Of 11 crystals that contain carbon, we looked for one with a Debye temperature of 270.49 K to within 40.00 K, calculating the Debye temperature with PET-MAD-S 1.6 in UPET for one candidate at a time.

The table below lists the volume per atom of each candidate from earlier calculations.

```
candidate,structure,volume per atom (Å³)
HfNb2MoC4,C2/m,11.25
TaC,rock salt,11.10
MgBe7C4,P-43m,7.55
Si2CN,R-3m,8.66
Ga2CS,P3m1,16.02
WMoC,P2_12_12,12.44
Si8GeC3,Cm,15.95
GePb6C5,R3,20.89
SiC3N4,Pm,7.42
VTlC2,R3m,14.58
GeSn4C3,P-43m,18.83
```

Earlier results for crystals that contain carbon showed that those with a larger volume per atom mostly had a lower Debye temperature, and this guided the choice. We started with WMoC, which gave 423.59 K. This was too high, so the next candidate had a larger volume per atom: VTlC2, at 14.58 Å³. It gave 287.79 K. That matched the target of 270.49 K, so the search stopped after two runs.